Finding a crystal with a set bulk modulus among crystals of space group Fm-3m

One of 8 crystals of space group Fm-3m is wanted whose bulk modulus is 130 GPa within 5 GPa. The bulk modulus comes from SevenNet-l3i5+D3(BJ) runs in SevenNet 0.13.0, one crystal per run.

Table: formation energy of each candidate, from earlier calculations.

```
candidate   formation energy (eV/atom)
Na6AgAuO2                      -0.7743
HfTiPb2O6                      -2.4817
Ba2TaGaO6                      -2.8111
Li6CdBr8                       -1.6151
Ba2HfTiSe6                     -1.5339
Ba2TiPbO6                      -2.4876
Ba2SnPbO6                      -2.0430
SrHf2PbO6                      -3.0333
```

Among crystals of space group Fm-3m, a higher formation energy has mostly gone with a lower bulk modulus in earlier results, and the search uses this. The first candidate is Ba2TaGaO6, with a bulk modulus of 157 GPa. Since that is too high, HfTiPb2O6, with a higher formation energy of -2.4817 eV/atom, is next. Result: 175 GPa. HfTiPb2O6 gives a result further from the target than its formation energy would suggest. The formation energy is not all that counts, and the search goes on. Since that is too high, Ba2SnPbO6, with a higher formation energy of -2.0430 eV/atom, is next. Result: 131 GPa. That is the crystal sought. Search complete after three runs.